## Finding the thickness of a film with (010) faces that gives Ga3InAs2P2 (Cm) a set ionisation energy

The question is which thickness of a film with (010) faces brings the ionisation energy of Ga3InAs2P2 (Cm) to 5.35 eV, within 0.01 eV. Each run uses PBEsol in Quantum ESPRESSO. Available settings for runs: 4, 6, 8 and 10 Å, and none in between.

Run one: 8 Å, with 5.14 eV. Too low so far. With a single run the direction is unknown, so 4 Å is tried next: 5.35 eV. That is close enough to 5.35 eV, within tolerance, so no further run is made.